To determine the biaxial strain in the (001) plane at which SiO2 (rutile) attains a minimum optical phonon frequency of 230.50 cm⁻¹, within 1.00 cm⁻¹, a series of non-SCC DFTB calculations was carried out in DFTB+. Calculations are available only at 0, +0.75, +1.5 and +2.25 %, so the search is confined to these settings.

A first run at +1.5 % produces 224.70 cm⁻¹.

To learn how the value responds, a second run at +2.25 % follows the first, too low, result. It gives 231.15 cm⁻¹. This is close enough to the target of 230.50 cm⁻¹, and the search ended after two runs.